We looked for the pressure that brings the density of W3MoS8 (Imm2) to 7.0 g/cm³ (tolerance 0.1 g/cm³), calculating with r2SCAN+D3(BJ) in VASP 6.6.1. The settings open to us are limited to 0, 2, 4 and 8 GPa.

At 8 GPa the result is 7.7 g/cm³. At this stage the value is too high. Given that pressure raises the density, the next setting is 4 GPa, at 7.4 g/cm³. A straight line through the last two runs reaches the target at about -1.3 GPa. The nearest available setting is 0 GPa, which gives 7.0 g/cm³. That falls within the tolerance, which ends the search after three runs.